Search over 13 crystals of space group C2 for a formation energy of -2.7689 eV/atom, to within 0.1000 eV/atom. Calculations: MACE-MPA-0 in MACE 0.3.16, one crystal at a time. From previous calculations, the volume per atom of each candidate is as follows.

| candidate | volume per atom (Å³) |
|---|---|
| Mg3ZnHg2O6 | 14.051 |
| Zn2Cu4GeSnSe8 | 23.295 |
| TaNb3Sb4 | 21.526 |
| GaInTeSe | 31.201 |
| TiCdSi2O7 | 11.818 |
| LaYSi2O7 | 14.096 |
| ScAlSi2O7 | 10.758 |
| Zr3Si3N8 | 12.167 |
| Mg2SiSnAs4 | 26.114 |
| CsVAs2Te7 | 40.862 |
| RbK3Pd6Te8 | 30.981 |
| HfSiGe2O8 | 18.077 |
| AuPdSn4Bi4 | 28.030 |

Earlier results for crystals of space group C2 show that those with a larger volume per atom mostly have a higher formation energy. Used this to choose the next candidate.

First candidate: AuPdSn4Bi4, formation energy -0.1161 eV/atom. Too high, so next a crystal with a smaller volume per atom: TiCdSi2O7 (volume per atom 11.818 Å³), which gives -2.7039 eV/atom. This is the crystal sought (target -2.7689 eV/atom). Search stopped after two runs.